**Finding the share of Ga replaced by B that gives GaP (zinc blende) a chosen volume per atom**

The goal is to find the share of Ga replaced by B that gives GaP (zinc blende) a volume per atom of 20.797 Å³, within 0.400 Å³. Calculations with r2SCAN in GPAW are used for this. The set of possible settings is 0, 25, 50, 75 and 100 %, and no others can be run.

I started at 50 %. This gives 15.849 Å³. This is too low. One result is not enough to tell which way to change the setting. I therefore tried 100 %, which gives 11.691 Å³. The value moved away from the target. I therefore switched to the other side, to 0 %. The result is 20.561 Å³. The result matches 20.797 Å³ within the tolerance. So the search stops after three runs.